This section seeks, among 12 crystals that contain nitrogen, one whose elastic constant C44 is 146 GPa within 7 GPa. Each candidate is calculated in turn with r2SCAN in the unnamed code. From earlier calculations, the formation energy is available for every candidate. These values appear in the table that follows.

| candidate | structure | formation energy (eV/atom) |
|---|---|---|
| TaW2N3 | P-62m | −0.5523 |
| MgSiN2 | P3m1 | −0.9947 |
| TaN | WC type | −1.3331 |
| CdWN2 | P6_3/mmc | −0.1814 |
| MgSn3C4N8 | R-3m | −0.0052 |
| Cr2N | P-31m | −0.2522 |
| Zr2TaC2N | P-3m1 | −1.3103 |
| TiWN | P3m1 | −0.8532 |
| Hf2TiC2N | P3m1 | −1.3904 |
| Sc3In2N5 | I4/mmm | −1.2427 |
| TiTaCN | P4/mmm | −1.2217 |
| MgWN2 | P6_3/mmc | −1.0751 |

The choice of the next candidate draws on earlier results for crystals that contain nitrogen: there, a higher formation energy mostly accompanies a lower elastic constant C44.

First, CdWN2 is calculated, giving an elastic constant C44 of 40 GPa. With the value too low, TiWN follows, having a lower formation energy of −0.8532 eV/atom. It gives 124 GPa. From a straight line through the last two points, a formation energy of about −1.0291 eV/atom should meet the target. The nearest candidate left is MgSiN2, at −0.9947 eV/atom, giving 65 GPa. With MgSiN2, the result departs from the target rather than approaching it, so formation energy does not account for everything. The search proceeds. Since the value is too low, a crystal with a lower formation energy is chosen next. This is Hf2TiC2N, with −1.3904 eV/atom, and it gives 194 GPa. Linear estimation from the last two results gives a formation energy of about −1.2432 eV/atom. Of the remaining crystals, Sc3In2N5, at −1.2427 eV/atom, lies nearest, and it yields 147 GPa. The tolerance is satisfied, which identifies this crystal as the one the search was looking for.